**Target mean nearest-neighbour distance for NiPS3 (C2/m): scan of shear strain between [100] and [010]**

At which shear strain between [100] and [010] does the mean nearest-neighbour distance of NiPS3 (C2/m) reach 2.103 Å within 0.001 Å? Determined by calculations with PBE+D3(BJ) in VASP 6.6.1. Only the settings 0, +2.25, +4.5 and +6.75 % are available for runs.

At +2.25 %: 2.110 Å.

Too high. One run does not show which way to go, so a second run at +6.75 %: 2.103 Å. The search is complete after two runs, as this result lies within tolerance.